For InTe2 (P-3m1), a mean nearest-neighbour distance of 3.053 Å is targeted, with a tolerance of 0.002 Å. The biaxial strain in the (001) plane is varied, and each setting is calculated with PW91 in SIESTA. Each calculation must use one of the settings -2, -1, 0, +1 and +2 %. Settings outside this list are not available.

At −1 %, the result is 3.030 Å.

It is known that stretching a crystal usually moves its atoms apart. With the current value too low, this fixes the side on which the next setting lies. The run at +1 % gave 3.053 Å.

The target was 3.053 Å, and this result lies within the tolerance. The search therefore ends.